The task is to determine the biaxial strain in the (100) plane that brings the volume per atom of WMo7 (P2/m) to 16.064 Å³ within 0.050 Å³. All runs use PET-MAD-S 1.6 in UPET. Only the settings -2.4, -1.2, 0, +1.2 and +2.4 % can be run.

A first calculation at 0 % returns 15.849 Å³. Status: too low. Because stretching a crystal usually gives it more volume, the search moves to +2.4 %, which yields 16.345 Å³. From a straight line through the two latest results, the target falls at roughly +1.0 %. The closest available setting is +1.2 %. It yields 16.095 Å³. This is within tolerance of the target, and the search ends.